### Pressure required for a target band gap in AlAgO2 (P6_3/mmc)

For AlAgO2 (P6_3/mmc), the pressure is varied until the band gap is within 0.006 eV of 1.640 eV. The runs use PBEsol in SIESTA. Results can be obtained for 0, 2, 4 and 8 GPa, and for no setting in between or beyond.

The initial run is at 0 GPa. It gives 1.572 eV.

Starting from an extreme setting gave a value that is too low. That leaves settings on one side only, and the next run, with 4 GPa, gives 1.637 eV.

The result lies close enough to the target of 1.640 eV, so no further run is needed.